Objective: a volume per atom of 91.4 Å³ ± 3.0 Å³ among 14 crystals of space group Pm-3m. Method: PBE in VASP 6.6.1, one candidate per run. The known mean atomic mass of each candidate is listed below.

```
candidate	mean atomic mass (u)
Cs4N3	81.95
Zn3N4	36.02
NdRh3B	92.76
Lu3F2	112.58
AlMo3H	63.17
Te4O	105.28
CuP6	35.63
VH6	8.14
Na3AuBi	94.98
Cs4Sn	130.07
K4Ag	52.85
Cu3OF3	37.66
Zn3MoAs4	73.97
GaCo3Pb	90.74
```

Guiding rule, from earlier results for crystals of space group Pm-3m: the mean atomic mass and the volume per atom mostly rise together, so a higher mean atomic mass points to a larger volume per atom. First candidate: Zn3MoAs4. Calculated volume per atom: 18.2 Å³. Too low. Moving to a higher mean atomic mass, Cs4Sn (130.07 u) is calculated and yields 92.0 Å³. This crystal meets the target, and no further candidates need to be checked.